Let us ask at what biaxial strain in the (11-20) plane the maximum zone-centre phonon frequency without LO shift of Al3SbAs2 (P3m1) equals 386.22 cm⁻¹, allowing a tolerance of 1.00 cm⁻¹. The answer comes from calculations with PBE, made in VASP. Only a discrete set of settings can be examined here, namely -4.5, -3, -1.5 and 0 %.

We begin at 0 % and obtain 358.39 cm⁻¹. A value that is too low at the very edge of the range leaves only one side to search. Of the settings on that side, −3 % comes next. It gives 378.30 cm⁻¹. A straight line through the last two runs reaches the target at about −4.2 %. The nearest setting available is −4.5 %, which gives 386.05 cm⁻¹. With this result inside the tolerance, the search is complete. It took three runs.